The question is which of 9 crystals of space group C2 has a band gap equal to 2.5 eV to within 0.1 eV. Candidates are calculated one after another with HSE03, using VASP 6.6.1. Structural relaxation was performed separately, with PBE.

The mean atomic mass of each candidate is already known and is listed below.

```
candidate    mean atomic mass (u)
YSc2Al2InN6                 35.97
Cu4SiCO6                    32.52
ScInSi2O7                   29.81
Li4SiCO6                    13.65
Si3SnO8                     27.58
Si2GeO6                     24.98
TiSi3O8                     21.68
TiSi2O6                     22.23
ZrSiO4                      30.55
```

Earlier results for crystals of space group C2 show that those with a higher mean atomic mass mostly have a smaller band gap. This guides the choice of candidates. Candidate 1: TiSi3O8. Calculated band gap: 5.9 eV. Since the value exceeds the target, the search moves to a higher mean atomic mass. YSc2Al2InN6, at 35.97 u, gives 2.5 eV. This is the crystal that was looked for. No further candidates are examined.